Goal: find the pressure that brings the lattice parameter b of TiSnPb2O6 (Pmm2) to 7.8856 Å, give or take 0.0050 Å. Method: PBEsol, code: Quantum ESPRESSO 7.5. Runs are possible only at 0, 2, 4, 6 and 8 GPa.

The first run, at 0 GPa, gives 7.9283 Å. The current result is too high. It helps to recall that pressure usually shortens the lattice parameters. Following that, we moved to 4 GPa, with a result of 7.8822 Å. The result lies within the tolerance, and we stop the search at this point. By interpolation between the runs, 7.8856 Å exactly corresponds to about 3.70 GPa.